## The volume per atom of RuMo2Si6 (P-3m1) as a function of pressure, with a search for a target value

At which pressure does the volume per atom of RuMo2Si6 (P-3m1) reach 15.18 Å³, within 0.02 Å³? I answer this with r2SCAN calculations in VASP. My calculations cover 0, 1.5, 3 and 6 GPa and nothing else.

The run at 6 GPa comes first and gives 14.82 Å³.

Because pressure lowers the volume per atom and the current value is too low, the next setting to try is 3 GPa. It gives 15.05 Å³.

A straight line through the last two runs reaches the target at about 1.3 GPa. The nearest available setting is 1.5 GPa, which gives 15.18 Å³.

That is close enough to the target of 15.18 Å³, and the search ends here.